Calculations with AM05 in SIESTA were run to find the share of Se replaced by S that brought the volume per atom of MgSe (rock salt) to 20.8 Å³ within 0.1 Å³. The available runs covered 0, 25, 50 and 100 %, and nothing in between or beyond.

The search started at 25 %, which gave 20.0 Å³. Too low. A further run at 50 % was made to establish the direction and returned 19.3 Å³. The last step went the wrong way, so the next run was at 0 %, on the other side. It gave 20.7 Å³. The tolerance was met, and the search ended here.